We search 15 crystals of space group P1 for one with a longitudinal speed of sound of 4.858 km/s to within 0.200 km/s. Candidates are calculated one after another using PET-OMat-S in UPET. For each candidate, the volume per atom from earlier calculations is given in the table below.

```
candidate,volume per atom (Å³)
AlGaIn2Se4S2,22.93
TlAgTeS,31.06
SiGe2Pb,27.12
Na6B2Se5S,24.04
Ga6As3PN2,18.42
HfZn4Si2GeN8,11.63
Hf2Sn2TeSe4S3,34.44
YSc2GaN4,12.28
MgZn3Ge2Sn2N8,12.93
Li2AlGa2Ge,17.85
GeSnTeSe,29.27
AlGa10InSb8As4,28.34
Li6Sb2Se3S3,22.13
Zr2HfSi3N8,11.98
Li4SiGeS6,20.27
```

Earlier results for crystals of space group P1 show that those with a larger volume per atom mostly have a lower longitudinal speed of sound. This tendency guides the choice among the candidates.

The first candidate is Zr2HfSi3N8, with a longitudinal speed of sound of 6.754 km/s. With the result above the target, we continue with Li6Sb2Se3S3, whose volume per atom is larger at 22.13 Å³. It gives 3.614 km/s. A linear estimate from the last two results places the target near a volume per atom of 18.11 Å³. The closest remaining candidate is Li2AlGa2Ge (17.85 Å³), which yields 4.409 km/s. From the last two results, a linear estimate suggests a volume per atom of about 15.43 Å³. We therefore calculate MgZn3Ge2Sn2N8, whose volume per atom of 12.93 Å³ is the closest left, and obtain 6.409 km/s. The search ends here without a match for the target of 4.858 km/s. The results obtained so far, read alongside the guiding rule, indicate that the wanted crystal should have a volume per atom between 12.93 Å³ and 17.85 Å³. No candidate that remains untried has a volume per atom in this interval. Of the crystals computed, Li2AlGa2Ge came closest, with a value of 4.409 km/s.